At which strain along [001] under uniaxial stress does the band gap of Al3Ga4InN8 (Cm) reach 1.618 eV, within 0.009 eV? Calculations with PBE in VASP answer this. Calculations can be run only at the settings 0, +1, +2 and +3 %, so the answer has to be taken from among these values.

The search starts at 0 %, with a result of 1.739 eV.
The search began at the edge of the available settings, where the result came out too high. This leaves one direction open, and the run with +1 % gives 1.683 eV.
A straight line through the last two runs reaches the target at about +2.2 %. The nearest available setting is +2 %, which gives 1.623 eV.
Since this falls within the tolerance, the search is complete after three runs.